**Determination of the pressure at which Ba3ZrTi2O9 (Cmm2) attains a prescribed mean nearest-neighbour distance**

Calculations with PW91, performed with SIESTA, are used to establish at which pressure the mean nearest-neighbour distance of Ba3ZrTi2O9 (Cmm2) comes to 2.129 Å within 0.001 Å. The settings open to calculation are restricted to 0, 2.5, 5, 7.5 and 10 GPa.

At 2.5 GPa, the first run yields 2.122 Å.

Because the current result is too low and pressure usually brings the atoms closer together, the search proceeds to 0 GPa. The value found there is 2.128 Å. The target is thus met at 0 GPa, with 2.128 Å, after two runs.